The aim is to determine at which pressure the effective electron mass of KNbO3 (R3m) reaches 0.544 mₑ, within 0.007 mₑ. This is addressed with calculations at the PBEsol level in VASP. Calculations are available only at 0, 2, 4 and 6 GPa.

The search begins at 0 GPa, where the result is 0.651 mₑ. A value that is too high at the very edge of the range leaves only one direction open. Accordingly, 2 GPa is tried next, with a result of 0.591 mₑ. A straight line through the two most recent results suggests the target near 3.6 GPa. The closest available setting is at 4 GPa, and there the value is 0.546 mₑ. This lies within the tolerance, and no further runs are required.

All runs are listed in the following table in the order of their execution.

```
pressure (GPa),electron mass (mₑ)
0,0.651
2,0.591
4,0.546
```